**Selection from crystals of space group Pmm2 by longitudinal speed of sound**

The search covers 14 crystals of space group Pmm2, with a target longitudinal speed of sound of 3.3 km/s and a tolerance of 0.2 km/s. The longitudinal speed of sound of one candidate at a time is calculated with PET-MAD-S 1.6 in UPET 0.3.1. Each candidate is listed below with its mean atomic mass, which is already known.

\begin{tabular}{lr}
\hline
candidate & mean atomic mass (u) \\
\hline
AlAg6Bi & 110 \\
Al4SbAsP2 & 46 \\
ZrHf3CN3 & 85 \\
YSc2InN4 & 44 \\
B4SbAsP2 & 38 \\
Mg3CdTe3Se & 81 \\
YScIn2N4 & 52 \\
NbWSiC & 79 \\
Ga4SbAsP2 & 67 \\
In4SbAsP2 & 90 \\
TiMoN2 & 43 \\
PtIrW2 & 189 \\
Al4BiSb3 & 85 \\
Y2ScZn8In & 72 \\
\hline
\end{tabular}

Earlier results for crystals of space group Pmm2 show that a higher mean atomic mass mostly comes with a lower longitudinal speed of sound. This trend guides the choice of candidates. Candidate 1 is In4SbAsP2, and the result is 4.2 km/s. The result is too high. The next candidate, AlAg6Bi, has a higher mean atomic mass (110 u) and gives 3.3 km/s. This lies inside the tolerance, which identifies this crystal as the one sought.